**Adjusting biaxial strain in the (0001) plane to obtain a given density for ScGaAu (P6_3mc)**

This section determines the biaxial strain in the (0001) plane at which ScGaAu (P6_3mc) attains a density of 9.15 g/cm³, within 0.01 g/cm³, using PBE calculations carried out in VASP. Calculations are available at -1.6, -0.8, 0, +0.8 and +1.6 % and at no other settings.

Starting at 0 % gives a value of 9.26 g/cm³. With the current result too high, the next step follows from the fact that stretching a crystal usually lowers its density. That step is +1.6 %, and its value is 9.15 g/cm³. Here the result agrees with the target of 9.15 g/cm³ to within the tolerance, and the search closes after two runs.